It is to be determined at which share of S replaced by Te a lattice parameter b of 6.202 Å ± 0.010 Å is obtained for LaSO (Cmce). MACE-MPA-0 calculations are run in MACE for this. Runs can be performed at the following settings only: 0, 25, 50, 75 and 100 %.

The search is started at 75 %, where 6.152 Å results. The value is too low. Since the direction is not yet known, 50 % is tried next, and 6.084 Å is obtained. A straight line through the last two runs reaches the target at about 93 %. The nearest available setting, 100 %, gives 6.201 Å. The result lies close enough to the target, and no further runs are needed. In total, three runs were made.